## Screening films with (010) faces for a target electron affinity

Among 9 films with (010) faces, we seek one with an electron affinity of 6.9 eV (within 0.1 eV). Candidates are calculated singly, with LDA in CP2K 2026.2, until one meets this. The calculations use structures that had previously been relaxed with PBE.

For each candidate, the band gap is already known from previous calculations. These values are collected below.

| candidate | crystal structure | film | band gap (eV) |
|---|---|---|---|
| Ge5Te4S(010) | Cm | 8.3 Å | 0.85 |
| Ge2Sb2Te5(010) | Cm | 12.2 Å | 0.50 |
| Ag2O3(010) | Fdd2 | 13.0 Å | 0.18 |
| Na2S(010) | Pnma | 8.6 Å | 1.70 |
| Si3Ge3Sn2C2(010) | Cm | 3.8 Å | 0.80 |
| Mg3Zn4Cd2O9(010) | – | 15 Å, Cd at the surface | 0.80 |
| Al3Ga3Bi2SbAs3(010) | Cm | 12.8 Å | 0.55 |
| Ge5Te3SeS(010) | Cm | 8.2 Å | 0.87 |
| TiSiO4(010) | Cmmm | 9.5 Å | 0.44 |

Among films with (010) faces, a larger band gap has mostly gone together with a smaller electron affinity in earlier results, and this is used to choose among the candidates. The first candidate is Ge2Sb2Te5(010), whose electron affinity comes out as 4.4 eV. As the result lies below the target, the next choice is Ag2O3(010), with a smaller band gap of 0.18 eV. It gives 6.9 eV. That matches the target, 6.9 eV, and the search ends here.